Determination of the biaxial strain in its plane that yields a prescribed film height in Sc2GeTe3Se (single layer)

At which biaxial strain in its plane does the film height of Sc2GeTe3Se (single layer) come to 10.97 Å, within 0.01 Å? This is determined below with rev-vdW-DF2 in VASP 6.6.1. The settings considered here are restricted to -0.5, 0, +0.5 and +1 %.

The search is begun at 0 %, where 11.02 Å is found. Since the value is too high and the direction of change is not yet known, a second calculation is carried out at -0.5 %, yielding 11.07 Å. A linear estimate from the last two runs places the target near +0.50 %. The closest setting available is +0.5 %, and it yields 10.98 Å. The search ends at +0.5 %, which gives 10.98 Å and satisfies the target, after three runs.

All runs described above are listed in the table below in the order in which they were performed.

```
strain (%)  height (Å)
0                11.02
-0.5             11.07
0.5              10.98
```